Target: in-plane stress of Sc2AlN3 (I4/mmm) equal to 4.62 GPa (tolerance 1.00 GPa). Varied: biaxial strain in the (110) plane. Method: PBE, VASP 6.6.1. The data set contains runs at -2.4, -1.2, +1.2 and +2.4 % and at no other settings.

At −2.4 %, the first calculation yields −11.94 GPa. −1.2 % is chosen next. The value so far is too low, and more stretching needs more tensile stress. The run with −1.2 % gives −5.52 GPa. A straight line through the last two runs reaches the target at about +0.7 %. The nearest available setting is +1.2 %, which gives 4.65 GPa. This is within the tolerance, and the search ends.